# Finding the biaxial strain in its plane at which ZrPI (single layer) reaches a target band gap

This search targets a band gap of 1.82 eV (within 0.01 eV) for ZrPI (single layer) by varying the biaxial strain in its plane. All runs use PBEsol in VASP 6.6.1. Only the settings 0, +1, +2 and +3 % could be computed, so the answer has to be chosen from among them.

At 0 %, the first calculation yields 1.59 eV.

My first result, obtained at one limit of the settings, was below the target. With only one direction left to explore, I ran +2 % next and obtained 1.76 eV.

A straight line through the last two runs reaches the target at about +2.7 %. The nearest available setting is +3 %, which gives 1.82 eV.

This matches the target of 1.82 eV within the tolerance, so I stopped the search after three runs.